Finding a crystal with a wanted minimum direct gap among crystals that contain tin

Using r2SCAN+rVV10 in the unnamed plane-wave code, we will calculate the minimum direct gap of 13 crystals that contain tin one by one until we find one at 2.942 eV, allowing a deviation of 0.080 eV. The mean atomic mass of each candidate is already known, as listed in the table below.

```
candidate            mean atomic mass (u)
SrCaSn2O6 (I-42m)                   46.11
ZrSnSe4 (P-3m1)                     87.64
TiSnPb2O6 (P4mm)                    67.70
ZnSnAsP (Cc)                        72.50
GeSn3O8 (C2/m)                      46.40
TaSn2BiO6 (Amm2)                    72.33
Sn3I5Br (P3m1)                     118.95
Ge2Sn2Se3S (Pm)                     81.46
SnO (Pmn2_1)                        67.35
Zr2SnPbO6 (Pmm2)                    60.44
Cd4SiGeSn2O12 (R-3)                 48.99
HgSnPb4Se6 (P-3m1)                 135.16
SnC (P3m1)                          65.36
```

For crystals that contain tin, earlier results show a common pattern: when the mean atomic mass is higher, the minimum direct gap is mostly smaller. Let's use that to pick candidates. The first candidate is Ge2Sn2Se3S, and its minimum direct gap comes out as 1.176 eV. Because the result is too low, we choose GeSn3O8, whose mean atomic mass of 46.40 u is lower. Its result is 1.815 eV. This is too low, so a crystal with a lower mean atomic mass is taken next: SrCaSn2O6, with 46.11 u. It gives 2.894 eV. This is the crystal we were looking for, so the search is finished.